## Search over biaxial strain in the (001) plane for a target minimum direct gap in Zr3TiO8 (I-42m)

We want to know the biaxial strain in the (001) plane at which Zr3TiO8 (I-42m) has a minimum direct gap of 3.401 eV, to within 0.010 eV. The runs below were done with PBE in the unnamed plane-wave code. Keep in mind that runs exist for -1, 0, +1 and +2 % only.

The first run, at 0 %, gives 3.477 eV.
The result is above the target. A single run does not tell us the direction, so a second one follows at −1 %, giving 3.549 eV.
A linear estimate from the last two runs puts the target near +1.1 %. We use the closest available setting, +1 %, and get 3.395 eV.
This meets the target within the tolerance. In total the search took three runs.

The following table gathers the runs discussed above and keeps the order in which they were made.

| strain (%) | minimum direct gap (eV) |
|---|---|
| 0 | 3.477 |
| −1 | 3.549 |
| 1 | 3.395 |